Using PBEsol in FLEUR MaX-R8.1, we look for the share of Mo replaced by Fe that brings the net spin moment per atom of Mo (bcc) to 1.77 μB, within 0.10 μB. All structures here are relaxed beforehand with PBE. Runs are available at 25, 50, 75 and 100 % and at no other setting, so the answer must be one of these.

We start with 75 % and obtain 1.46 μB.

Too low. With only one run we lack a direction, so we calculate at 25 % and find 0.51 μB.

If we draw a straight line through the last two results, it hits the target near 91 %. At 100 %, the nearest setting, we obtain 2.18 μB.

Settings 75 % and 100 % are neighbours, and their results bracket 1.77 μB. Neither result is close enough. We report 75 % as the closest, at 1.46 μB, and a linear interpolation puts the target near 86 %.